**Locating a prescribed density of states near the Fermi level within crystals of the CdI2 type**

Target: a density of states near the Fermi level of 0.32 states/eV per atom, within 0.01 states/eV per atom. Candidates: 8 crystals of the CdI2 type. Method: optB88-vdW in VASP, one candidate per run. The structures used here come from a prior relaxation with PBE+D3(BJ).

Candidates, with their mean atomic mass as already known:

```
candidate	mean atomic mass (u)
TaSe2	113.0
PdS2	56.8
ZrTe2	115.5
IrS2	85.4
PtSe2	117.7
NbS2	52.3
TiCl2	39.6
VSe2	69.6
```

Earlier results for crystals of the CdI2 type show that those with a higher mean atomic mass mostly have a lower density of states near the Fermi level. This guides the choice of candidates.

For TaSe2, the first candidate, the density of states near the Fermi level is 0.49 states/eV per atom. Too high. A crystal with a higher mean atomic mass is chosen, PtSe2 (117.7 u), and gives 0.25 states/eV per atom. Linear estimate from the last two results: a mean atomic mass of about 116.3 u. The closest remaining candidate is ZrTe2, at 115.5 u. Result: 0.33 states/eV per atom. This crystal is the one sought, and the search stops after three runs.